For GeSn3Se7S (single layer), the biaxial strain in its plane is sought at which the band gap comes to 0.548 eV, with a tolerance of 0.006 eV. Each run uses PBE as implemented in VASP 6.6.1. The available runs are restricted to the settings -1, 0, +1 and +2 %.

The first run, at -1 %, gives 0.467 eV.

Because the initial run was made at the extreme setting and its value was too low, the search could continue in one direction only. At +1 % the value is 0.547 eV.

The result agrees with the target of 0.548 eV within the tolerance, so no further run is needed.